Target: a mean nearest-neighbour distance of 2.1588 Å for ZrTa2Nb3N6 (C2/m), within 0.0010 Å. The setting to vary is the pressure. All runs use PBEsol in CP2K. Only 0, 4, 8 and 12 GPa can be used. Other settings are not available for runs.

The search starts at 0 GPa. The result is 2.1736 Å.

The value so far is too high. It is known that pressure usually brings the atoms closer together. The next setting is therefore 8 GPa. It gives 2.1584 Å. This lies within the tolerance. The search took two runs.